Runs with r2SCAN in Quantum ESPRESSO 7.5 determine at which biaxial strain in the (001) plane the minimum direct gap of SiO2 (rutile) comes to 6.210 eV, within 0.020 eV. Geometries come from a prior relaxation with PBEsol. Calculations can be run at -0.8, 0, +0.8 and +1.6 % only.

First run at 0 %: 6.058 eV. The result lies below the target, and a single run gives no direction. The run at +1.6 % gives 5.793 eV. Taking the last two runs as a straight line, the target falls at about -0.92 %. The closest setting available, -0.8 %, yields 6.202 eV. The result is within the tolerance, and the search stops.